The question is which of 11 crystals of four elements reaches a band gap of 2.37 eV, with a tolerance of 0.10 eV. Candidates are calculated individually with PBEsol in VASP.

Earlier calculations provide the formation energy of all candidates. They are collected in the table below.

```
candidate   structure  formation energy (eV/atom)
FeWMoB2          Cmmm                     -0.4700
AlGaAu2Se4        I-4                     -0.3619
MgTeH2O5         C2/c                     -1.4154
BaSbClO2         Cmcm                     -2.2052
SnPb4TeS4          Cm                     -0.4790
BaMg2AsP         P3m1                     -0.9529
BaSrTa2O6        Amm2                     -2.8171
KLaTi2O6        Fm-3m                     -3.1306
AgAuBrCl         P3m1                     -0.1331
LuScInN3         Imm2                     -1.2603
ZnInCdPt         P4mm                     -0.1910
```

The candidates are crystals of four elements. For such crystals of four elements, earlier results link a higher formation energy with a smaller band gap in most cases. The choice relies on this link.

1. AgAuBrCl is calculated first and gives 0.00 eV.
2. The result is too low, so the next candidate has a lower formation energy: BaSbClO2, at -2.2052 eV/atom. It gives 2.89 eV.
3. The result is too high, so the next candidate has a higher formation energy: MgTeH2O5, at -1.4154 eV/atom. It gives 2.43 eV.

The result matches the target of 2.37 eV within the tolerance, so this crystal is the one sought.